The search described here concerns the biaxial strain in the (0001) plane at which the density of ZnNi3O4 (R-3m) attains 7.12 g/cm³, allowing a deviation of 0.02 g/cm³. It relies on calculations with rigid-ion Morse, run in LAMMPS. Results can be obtained at -2, -1, 0, +1 and +2 %, and at no other settings.

The first run, at -1 %, gives 7.02 g/cm³.

The result so far is too low. The relation that stretching a crystal usually lowers its density determines the side on which the search continues, and the calculation at -2 % yields 7.12 g/cm³. This value lies within the tolerance, and the search concludes.